Search for the strain along [100] under uniaxial stress at which TiSiGe (Fdd2) reaches a target volume per atom

The target is a volume per atom of 14.335 Å³ for TiSiGe (Fdd2), with an accepted deviation of 0.020 Å³. The required strain along [100] under uniaxial stress is found from a series of LDA calculations in CP2K. The available settings are limited to 0, +1, +2 and +3 %, and no runs are possible at other values.

The first run is made at +1 % and gives 14.427 Å³.

The value obtained so far is too high. Since stretching a crystal usually gives it more volume, the next run is made with 0 %, which gives 14.328 Å³. The target is thereby met within the tolerance, so no further runs are made.